### Ti (P6/mmm): finding the pressure that gives a chosen maximum zone-centre phonon frequency without LO shift

This section determines the pressure at which Ti (P6/mmm) attains a maximum zone-centre phonon frequency without LO shift of 223 cm⁻¹, with a tolerance of 1 cm⁻¹. All runs use PBE in Quantum ESPRESSO 7.5. The settings open to calculation are 0, 2, 4 and 8 GPa.

At 0 GPa, the calculation yields 218 cm⁻¹. The opening run sat at one end of the range of settings. Its value is too low. This leaves only the settings on one side. The search continues with 2 GPa, which yields 223 cm⁻¹. This value is close enough to the target of 223 cm⁻¹. No further run is needed.